**Reaching a chosen mean nearest-neighbour distance in Al2O3 (Pbcn) by adjusting the thickness of a film with (100) faces**

We determine the thickness of a film with (100) faces at which the mean nearest-neighbour distance of Al2O3 (Pbcn) reaches 1.8314 Å within 0.0010 Å, using PBE calculations in the unnamed code. We considered exclusively the values 3.5, 7.1, 10.6 and 14.2 Å.

We start at 14.2 Å and obtain 1.8540 Å. An initial calculation at the limit of the range gave a value above the target. Only settings in one direction are therefore left, and 7.1 Å follows with 1.8316 Å. Since this matches the target of 1.8314 Å within the tolerance, no further runs are needed.